A screen of crystals that contain palladium by Fermi velocity

The runs below search 8 crystals that contain palladium for one whose Fermi velocity is 3.532 ×10⁵ m/s, allowing 0.300 ×10⁵ m/s either way. Each run covers one candidate and uses PBEsol in VASP. Listed below is the volume per atom for each candidate, known from calculations carried out earlier.

| candidate | structure | volume per atom (Å³) |
|---|---|---|
| FePd3 | Cmmm | 14.0 |
| PdTe | rock salt | 20.9 |
| LaCdCuPd | F-43m | 20.1 |
| Co2NiPd | Pmmm | 11.6 |
| Co2NiPd | P4/mmm | 11.5 |
| Ga2Pd | antifluorite | 17.1 |
| AuPd2Ge | Heusler | 15.4 |
| VPd | P4/mmm | 13.6 |

The choice of candidates is guided by earlier results for crystals that contain palladium. In these, a larger volume per atom has mostly come with a higher Fermi velocity.

The search starts with AuPd2Ge, whose Fermi velocity turns out to be 6.429 ×10⁵ m/s. That is above the target. The next candidate therefore has a smaller volume per atom: Co2NiPd (Pmmm), at 11.6 Å³, which gives 2.677 ×10⁵ m/s. Too low, so the next choice is VPd, whose volume per atom is larger (13.6 Å³). The result is 3.854 ×10⁵ m/s. The closest result in this search was 3.854 ×10⁵ m/s, for VPd. According to the results and the rule used to choose candidates, the wanted crystal would need a volume per atom between 11.6 Å³ and 13.6 Å³. Among the candidates not yet tried, none lies in that range, so the search closes without a match.